The aim is a density of 10.1 g/cm³ (tolerance 0.1 g/cm³) for Ni2PtSi2Ge (Pmm2), to be reached by adjusting the pressure. All runs are carried out with the unnamed code at the r2SCAN level. Only the settings 0, 4, 8 and 16 GPa can be used for runs.

The first run, at 0 GPa, gives 9.3 g/cm³. So far the value is too low. It is known that pressure raises the density, and the search is therefore moved to 4 GPa, where 9.6 g/cm³ results.

On a straight line through the last two results the target lies near 10.7 GPa. This is approximated by 8 GPa, which gives 9.8 g/cm³. The last two runs, joined by a straight line, put the target at roughly 14.0 GPa. The run is made at 16 GPa, the nearest available setting, and gives 10.1 g/cm³. Agreement with the target within the tolerance is reached, and the search is closed, four runs having been made.